Volume per atom of V6SiAs (Pm-3) as a function of strain along [001] under uniaxial stress

This search determines the strain along [001] under uniaxial stress that brings the volume per atom of V6SiAs (Pm-3) to 13.045 Å³ (tolerance 0.004 Å³). Each run is a PBE calculation in Quantum ESPRESSO. Runs are available only at -1.5, -1, -0.5 and 0 %.

At -1 %, the starting point, the result is 13.074 Å³. Because stretching a crystal usually gives it more volume, a value that is too high calls for a move toward -1.5 %. That run gives 13.043 Å³. The value falls inside the tolerance, and the search ends here. By interpolation between runs, a value of exactly 13.045 Å³ corresponds to about -1.468 %.